The goal is the pressure at which ZrTaSiC (R3m) has a density of 8.77 g/cm³, to within 0.03 g/cm³. Runs use PET-MAD-S 1.6 in UPET. Runs are only possible at the settings 0, 3, 6 and 9 GPa.

At 9 GPa, the calculation gives 9.11 g/cm³. The current result is too high, and pressure raises the density. The search therefore moves to 3 GPa and obtains 8.82 g/cm³. The direction was right, the step too short. At 0 GPa, further on, the result is 8.67 g/cm³. The closest result is 8.82 g/cm³ for 3 GPa, which is still outside the tolerance. Its neighbour setting gives a result on the other side of 8.77 g/cm³, so the target lies between 0 GPa and 3 GPa. A straight line through both results crosses the target at about 2.0 GPa.

Below is the full list of runs described above, in chronological order.

<table>
<tr><th>pressure (GPa)</th><th>density (g/cm³)</th></tr>
<tr><td>9</td><td>9.11</td></tr>
<tr><td>3</td><td>8.82</td></tr>
<tr><td>0</td><td>8.67</td></tr>
</table>